### Setting the density of Zn3HgSe4 (Cm) by varying the share of Se replaced by Te

We seek the share of Se replaced by Te at which Zn3HgSe4 (Cm) has a density of 6.16 g/cm³. A deviation of 0.01 g/cm³ is accepted. The density is calculated with PET-MAD-S 1.6, using UPET 0.3.1. Only the settings 0, 25, 50, 75 and 100 % can be computed. Values between them are not available.

The first setting is 75 %. It gives 6.21 g/cm³.

This is too high. One run does not show which way to go. A second run is therefore made at 100 %. It gives 6.24 g/cm³.

A straight line through the last two runs reaches the target at about 33 %. The nearest available setting is 25 %. It gives 6.12 g/cm³.

A straight line through the two latest results suggests about 50 %. Since 50 % is the nearest setting, we run there. It gives 6.18 g/cm³.

No available setting meets the target. The results for 25 % and 50 % enclose 6.16 g/cm³, yet both fall outside the tolerance. Of these, 50 % comes nearest, with 6.18 g/cm³. Linear interpolation places the target at about 42 %.